Among 14 crystals of three elements, one with an elastic constant C33 within 20 GPa of 576 GPa is sought. Calculations are performed with SevenNet-l3i5 in SevenNet for a single candidate at a time. The table below lists the mean nearest-neighbour distance of the candidates, taken from earlier calculations.

| candidate | structure | mean nearest-neighbour distance (Å) |
|---|---|---|
| MnCrSe2 | P4/mmm | 2.67 |
| TiSiO4 | R-3m | 1.70 |
| BaYAs | I4/mmm | 2.98 |
| In2CO | P-6m2 | 2.26 |
| ScAl5N6 | R3 | 1.91 |
| Ti3Co8Mo | R3m | 2.47 |
| Na2HCl | R-3m | 2.65 |
| YInN2 | R-3m | 2.39 |
| HfNb2C3 | P-3m1 | 2.27 |
| VWN2 | P4/mmm | 2.13 |
| Si3Ge3N8 | R3 | 1.78 |
| MnFe2Ni9 | P-3m1 | 2.47 |
| Li5Br4Cl | I4/mmm | 2.65 |
| CaAl2C2 | P-3m1 | 2.19 |

Among crystals of three elements, a larger mean nearest-neighbour distance has in earlier results mostly gone with a lower elastic constant C33, and the selection is guided accordingly.

1. The first candidate is HfNb2C3, with a calculated elastic constant C33 of 465 GPa.
2. The value is below the target. A smaller mean nearest-neighbour distance is therefore sought, and VWN2 (2.13 Å) is calculated next, giving 583 GPa.

For VWN2 the result is 583 GPa, sufficiently close to 576 GPa, and the search concludes after two runs.